Out of 11 crystals that contain chlorine we seek one whose density is 4.91 g/cm³ to within 0.20 g/cm³, computing the density for one candidate at a time with PBE in VASP 6.6.1. The mean atomic mass of each candidate is already known and is listed below.

| candidate | structure | mean atomic mass (u) |
|---|---|---|
| SnCl | Pmmm | 77 |
| Mo2Cl | P4/nmm | 76 |
| W6Cl | R-3 | 163 |
| CsCl | R3m | 84 |
| Na3Cl2 | P-3m1 | 28 |
| HoAuCl4 | P4/mmm | 84 |
| GdCl | wurtzite | 96 |
| In2Cl | cubic Laves | 88 |
| WH3Cl4 | R3m | 41 |
| RuH4Cl | P4/mmm | 23 |
| RuBrCl4 | P-43m | 54 |

Among crystals that contain chlorine, a higher mean atomic mass has mostly gone together with a higher density in earlier results. The search uses this as a guide.

CsCl is calculated first, and its density is 3.77 g/cm³.

The value is too low, so the search turns to a higher mean atomic mass: In2Cl, at 88 u, gives 4.90 g/cm³.

With this the search is complete. This crystal meets the target of 4.91 g/cm³ within the tolerance.